# Searching among crystals of space group C2/m that contain aluminium for a given density

To find which of 12 crystals of space group C2/m that contain aluminium has a density of 5.298 g/cm³ within 0.200 g/cm³, candidates are calculated one at a time with r2SCAN in VASP 6.6.1. For each candidate, the mean atomic mass is already known:

```
candidate,mean atomic mass (u)
Zr2Al2O7,32
LaAlAu2O4,78
Zn2Al5,38
ScAl5N6,22
Al2WMo,83
Y2ScAl2InN6,40
TiTaAl6,49
Sc6AlInN8,33
LaAlCu2O4,45
Al5Cu4Ag,50
Al2AgAuO4,53
LaAlAg2O4,56
```

The choice is guided by a trend seen in earlier results for crystals of space group C2/m that contain aluminium: those with a higher mean atomic mass mostly show a higher density. The search starts with LaAlAg2O4, whose density comes out as 6.202 g/cm³. The result is above the target. The next candidate, LaAlCu2O4, has a lower mean atomic mass of 45 u and gives 5.375 g/cm³. With this result the target is met, and the search among the crystals is complete.